We go through 11 crystals of space group Pmc2_1 one at a time, computing the mean nearest-neighbour distance with PBEsol in VASP, until one lands within 0.0200 Å of 2.3154 Å.

Known beforehand for all candidates, the mean atomic mass is:

```json
[
  {"candidate": "ZrHfB2", "mean atomic mass (u)": 72.83},
  {"candidate": "ZrNbSi2", "mean atomic mass (u)": 60.08},
  {"candidate": "Mg3ZnSi2O8", "mean atomic mass (u)": 23.03},
  {"candidate": "Al2AsP", "mean atomic mass (u)": 39.96},
  {"candidate": "CoAgSi2", "mean atomic mass (u)": 55.74},
  {"candidate": "LiMnSnO4", "mean atomic mass (u)": 34.94},
  {"candidate": "HfTi3Si4", "mean atomic mass (u)": 54.30},
  {"candidate": "ZrVSi2", "mean atomic mass (u)": 49.58},
  {"candidate": "In2AsP", "mean atomic mass (u)": 83.88},
  {"candidate": "AlGaPN", "mean atomic mass (u)": 35.42},
  {"candidate": "Ga2AsP", "mean atomic mass (u)": 61.34}
]
```

Within crystals of space group Pmc2_1, earlier results show that a higher mean atomic mass mostly means a larger mean nearest-neighbour distance. The search relies on this rule for these crystals only. Ga2AsP goes first, with a mean nearest-neighbour distance of 2.3767 Å. Too high. We pick CoAgSi2 with a lower mean atomic mass of 55.74 u and obtain 2.3223 Å. The result meets the target of 2.3154 Å, so this crystal is the answer.